**A beginner's guide to choosing among crystals that contain zinc by volume per atom**

We want to find, among 12 crystals that contain zinc, a crystal with a volume per atom of 25.0 Å³, allowing 0.7 Å³ either way. The volume per atom is calculated for one candidate after another with MACE-MPA-0+D3(BJ) in MACE. Here is the mean atomic mass of each candidate, known before the search begins.

```
candidate	structure	mean atomic mass (u)
MgZn5O6	P3m1	37
Mg2Zn3CdO6	Cm	38
ZnTe	wurtzite	96
Na4Zn2GeSnO8	P-1	34
Zn4Te3Se	Pm	90
MgZnPbS3	Imm2	66
Zn2AlGa3O8	R-3m	35
Zn3HgSe2S2	Amm2	77
ZnCdSnO4	Pmma	51
Zn2CdSe3	P3m1	80
Zn2PbI6	R3m	122
ZnAl2GeN4	Pm	31
```

Among crystals that contain zinc, earlier results show that the volume per atom is mostly larger when the mean atomic mass is higher. This guides our choice of candidate.

To begin, we take Zn2PbI6, which gives 33.7 Å³. The result is above the target. Following the rule of thumb, we move to a lower mean atomic mass and choose ZnTe (96 u), which gives 28.7 Å³. From a linear estimate through the last two points, the target lay near a mean atomic mass of 77 u. The nearest candidate left was Zn3HgSe2S2, with 77 u. Its result was 22.7 Å³. A linear estimate from the last two results suggests a mean atomic mass of about 84 u. Among the crystals still left, Zn2CdSe3 is nearest, at 80 u. Its result is 24.8 Å³. We are now close enough to the target of 25.0 Å³, and this crystal is the one we wanted.